### Co2Ni2Cu (R-3m): locating a target maximum atomic spin moment as a function of biaxial strain in the (0001) plane

For Co2Ni2Cu (R-3m), the biaxial strain in the (0001) plane yielding a maximum atomic spin moment of 1.57 μB to within 0.01 μB is sought. PBEsol calculations with the unnamed code are used for this purpose. No settings other than -3, -1.5, 0, +1.5 and +3 % were available for the calculations.

A value of 1.62 μB results from the initial calculation at 0 %. This exceeds the target, and with only one run available the direction of change is unknown. A run at -1.5 % gives 1.59 μB.

A linear estimate from the last two runs places the target near -2.5 %, so the closest available setting, -3 %, is used next and yields 1.57 μB. The tolerance is therefore satisfied, and the search was completed after three runs.